In this section, 13 crystals that contain indium were searched for one with a band gap of 0.852 eV to within 0.100 eV. The runs were made one after another with HSE06@PBE in GPAW 26.7.0. All structures used here had first been relaxed with PBE. Before the search, the mean atomic mass of every candidate was available. These values are listed in the table that follows.

```
candidate,structure,mean atomic mass (u)
InAlN2,P-4m2,42.45
LiMg6InO8,P4/mmm,24.72
GaIn2BiSe6,R3,98.22
Sr2In2O5,Ima2,53.88
Al3In5O12,P1,42.35
TaInSn2O6,P4/mmm,62.92
GaIn2AsP2,Cm,72.71
AlGaIn8As4P6,P1,75.04
AlInO3,P6_3/mmc,37.96
Al2GaIn3N6,P3m1,46.02
AlGa3In2AsP5,P1,57.97
SrIn2S4,Cccm,63.64
AlGa4In3O12,P-3m1,42.12
```

Among crystals that contain indium, a higher mean atomic mass had mostly gone with a smaller band gap in earlier results. The choice of candidates followed this trend. A first calculation, for Sr2In2O5, gave a band gap of 2.193 eV. The result exceeded the target, and a candidate with a higher mean atomic mass was chosen, AlGaIn8As4P6 at 75.04 u. This gave 0.883 eV. This crystal was therefore the one sought, and the search ended after two runs.